This search aims to find which of 13 crystals that contain antimony reaches an effective hole mass of 0.677 mₑ, to within 0.020 mₑ. The calculations use r2SCAN in VASP, one crystal after another. Earlier calculations already provide the band gap of each candidate, listed in the table below.

| candidate | structure | band gap (eV) |
|---|---|---|
| ScAg2SbS4 | P2/m | 0.54 |
| PbSb2O6 | P-31m | 2.54 |
| Ge3Sb2Te3S3 | Cm | 0.44 |
| GaBSbAs | R3m | 0.88 |
| Zn2SiGeSb4 | Pc | 0.30 |
| AlGa2In2SbAs4 | Cm | 0.60 |
| Sr4Sb2O | I4/mmm | 1.33 |
| Al8Sb3As2P3 | Pm | 0.97 |
| AlGaInSbAs2 | Pm | 0.32 |
| Al5InSbAs3P2 | P1 | 1.68 |
| Al6Sb5P | Pm | 0.93 |
| Al6Sb3As2P | Pm | 1.01 |
| Ga3SbN4 | Cm | 0.58 |

For crystals that contain antimony, previous calculations show that those with a larger band gap usually also have a larger effective hole mass, and the search makes use of this trend. For Al6Sb3As2P, the first crystal tried, the result is 0.236 mₑ. The result falls short, which calls for a crystal with a larger band gap. The choice falls on PbSb2O6, at 2.54 eV, and the calculation gives 0.679 mₑ. This result is close enough to the target of 0.677 mₑ, which makes this crystal the one sought.